**A crystal with the wanted volume per atom among crystals of space group C2**

Which of these 11 crystals of space group C2 has a volume per atom of 11.25 Å³, within 0.50 Å³? I calculated the volume per atom one candidate at a time with PET-OMat-S in UPET 0.3.1. The mean atomic mass is already known for each candidate:

```
candidate,mean atomic mass (u)
Si3Ge2SnN8,32.9
Mg2Hg2GePb3As8,109.0
Ta2Nb3N5,71.1
Na2HfWO6,50.4
HfCdSi2O7,41.7
V4Si7Ge,39.4
Zr2Ti2Pt3Si5,83.7
YInSi2O7,33.8
Hf2SnO6,63.5
In2Cu2Se3S,78.2
Al2GaIn2P5,50.8
```

The choice leans on earlier results for crystals of space group C2, where a higher mean atomic mass has mostly meant a larger volume per atom.

Na2HfWO6 goes first and comes out at 14.16 Å³. The result is above the target, so the next candidate should have a lower mean atomic mass. V4Si7Ge has 39.4 u and comes out at 13.08 Å³. Too high. Going to a lower mean atomic mass, I picked Si3Ge2SnN8 (32.9 u), which gives 11.28 Å³. That matches the target of 11.25 Å³, and the search is done after three runs.